### Using the biaxial strain in the (100) plane to reach a given minimum direct gap for Sc2Ge2O7 (C2/m)

At what biaxial strain in the (100) plane does the minimum direct gap of Sc2Ge2O7 (C2/m) reach 4.85 eV, to within 0.01 eV? We answer this with calculations using MS1 in VASP 6.6.1. The runs are restricted to -1.5, -0.75, 0, +0.75 and +1.5 %, and no other settings can be used.

At 0 %, the first calculation gives 4.98 eV. That value is too high, but a single run does not show in which direction to move. A second run at -0.75 % gives 5.02 eV. Moving this way made things worse, so the next run is at +1.5 %, on the opposite side. It gives 4.85 eV. This result is close enough to the target, so no further runs are needed.